We sought to identify which of 13 crystals of space group Cm has a Young's modulus of 62.85 GPa, to within 1.00 GPa, by calculating the Young's modulus of one candidate at a time with GFN1-xTB in tblite.

Prior calculations have established the mean nearest-neighbour distance of all the candidates, and we summarise them as follows.

\begin{tabular}{lr}
\hline
candidate & mean nearest-neighbour distance (Å) \\
\hline
Al3Ga2InP6 & 2.41 \\
AlGaInP3 & 2.41 \\
Al4Ga4As3P5 & 2.40 \\
Al2Ga3InAs5P & 2.43 \\
Si2Ge3Sn5 & 2.55 \\
Si2Ge5Sn5 & 2.51 \\
AlGa4As5 & 2.47 \\
SiGe3 & 2.48 \\
Al3Ga2InAs5P & 2.42 \\
Si5Ge8Sn3 & 2.47 \\
Al5AsP4 & 2.39 \\
Ti5WC3 & 2.08 \\
Al5As4P & 2.39 \\
\hline
\end{tabular}

For crystals of space group Cm, previous calculations indicate that those with a larger mean nearest-neighbour distance mostly have a lower Young's modulus, and the next candidate was chosen on this basis.

We began with Al5As4P, for which the Young's modulus was calculated to be 78.45 GPa. The result lies above the target. The next candidate, Al2Ga3InAs5P, has a larger mean nearest-neighbour distance (2.43 Å) and gave 68.63 GPa. Since the value was too high, AlGa4As5 was calculated next, its mean nearest-neighbour distance of 2.47 Å being larger. The result was 73.94 GPa. Contrary to the rule of thumb, the value for AlGa4As5 lies further from the target, so the mean nearest-neighbour distance is not all that matters. The search was continued. To lower the value, a candidate with a larger mean nearest-neighbour distance was selected. Si2Ge5Sn5, with 2.51 Å, gave 63.26 GPa. As the value lies within the tolerance, this is the crystal sought, found after four runs.